The aim was to find, among 12 crystals of three elements, one whose formation energy is −2.636 eV/atom to within 0.100 eV/atom, calculating candidates one after another with MACE-MPA-0 in MACE 0.3.16.

The table below lists the mean nearest-neighbour distance of each candidate, as known from earlier calculations.

```
candidate                  mean nearest-neighbour distance (Å)
GdGaO3 (cubic perovskite)                                 2.09
TiOsP (P-62m)                                             2.46
HfTiTe4 (P-4m2)                                           2.88
GaIn5N6 (P3m1)                                            2.13
ZrHf2Se6 (Immm)                                           2.77
Zn3BeTe4 (Cm)                                             2.58
Li2PdO2 (C2)                                              2.00
ZrNbC2 (P3m1)                                             2.15
GdTaO4 (P2/c)                                             2.00
MgZnSe2 (Cm)                                              2.52
LaAlSi (I4_1md)                                           2.73
MnAg2Sn (Heusler)                                         2.90
```

Earlier results for crystals of three elements show that those with a larger mean nearest-neighbour distance mostly have a higher formation energy, which guides the choice among these candidates. Starting with LaAlSi, we obtain −0.685 eV/atom. The result exceeds the target, so the next choice was GdGaO3, with its smaller mean nearest-neighbour distance of 2.09 Å. It gives −2.609 eV/atom. The result falls within the tolerance, so this is the crystal the search was looking for.